Calculations with EAM in LAMMPS 22 Jul 2025 were used to find the strain along [100] under uniaxial stress at which MgAg6 (I4/mmm) attains a volume per atom of 17.837 Å³, within 0.006 Å³. No settings other than -1, -0.5, 0, +0.5 and +1 % can be used in the calculations.

The calculation at 0 %, the first of the series, gave 17.808 Å³.

Because stretching a crystal usually gives it more volume, a value that is too low indicates on which side the next setting should lie. Accordingly, +0.5 % was tried, with a result of 17.840 Å³.

The target of 17.837 Å³ was thus met within the tolerance, and no further runs were made.